The aim is to find the biaxial strain in the (001) plane at which W2Mo2Se5S3 (Pm) has a density of 7.38 g/cm³ to within 0.03 g/cm³, using PBE+D3(BJ) in VASP. We can carry out calculations at -2.4, -1.2, 0, +1.2 and +2.4 %, and at no other settings.

The first run, at 0 %, gives 7.69 g/cm³. Stretching a crystal usually lowers its density, as is well established. With the value too high, the search moves to +1.2 % and obtains 7.54 g/cm³. A straight line through the last two runs reaches the target at about +2.5 %. The nearest available setting is +2.4 %, which gives 7.40 g/cm³. That meets the tolerance, and the search finishes after three runs.